## Density of GaCuS2 (R-3m) as a function of biaxial strain in the (0001) plane

For GaCuS2 (R-3m), the biaxial strain in the (0001) plane is sought at which the density equals 5.49 g/cm³ to within 0.02 g/cm³. Each run uses PBEsol in VASP 6.6.1. Calculations are available only at -3, -1.5, 0, +1.5 and +3 %.

The first run, at +3 %, gives 5.21 g/cm³. Given that stretching a crystal usually lowers its density and that the present value is too low, the next run uses 0 %. Its result is 5.39 g/cm³.

A linear estimate from the last two runs places the target near -1.7 %. The closest setting that can be run is -1.5 %, and it gives 5.48 g/cm³. The result lies within the tolerance, so the search stops here.